The aim of this part was to find the strain along [1-100] under uniaxial stress at which the minimum direct gap of ScInN2 (R-3m) reached 2.566 eV, within 0.020 eV. To answer this, calculations were run with r2SCAN in the unnamed code. Before these calculations, all structures had been relaxed with PBE. We were able to run the calculations at 0, +1.5, +3 and +4.5 % and at no other settings.

At 0 %, the first calculation gave 2.814 eV.

With the first result too high at the outermost setting, only one direction was left to search. I then ran +3 %, and it gave 2.579 eV.

As this was close enough to 2.566 eV, the search was finished.